Out of 8 single layers we seek one whose in-plane Young's modulus is 55.2 N/m to within 2.0 N/m, computing the in-plane Young's modulus for one candidate at a time with PBE in GPAW.

The following values of mean nearest-neighbour distance come from earlier calculations on the candidates.

```
candidate   mean nearest-neighbour distance (Å)
Al3BN4                                     1.63
NbTe2                                      2.81
Ga6TeSe2S3                                 2.46
Hf3TeSe2S3                                 2.62
SnPbBr4                                    3.04
YI3                                        3.04
GeSnS4                                     2.47
HfSeS                                      2.60
```

For single layers, earlier results suggest that the mean nearest-neighbour distance and the in-plane Young's modulus mostly move in opposite directions. Candidates with a larger mean nearest-neighbour distance are therefore expected to have a lower in-plane Young's modulus. The first run is for SnPbBr4 and gives 14.6 N/m. Because the last result falls short of the target, HfSeS is taken next for its smaller mean nearest-neighbour distance of 2.60 Å. Its result is 71.8 N/m. A straight line through the last two results puts the target at a mean nearest-neighbour distance of about 2.73 Å. Of the remaining candidates, NbTe2 comes nearest (2.81 Å), and it gives 54.4 N/m. With this the search is complete. This crystal meets the target of 55.2 N/m within the tolerance.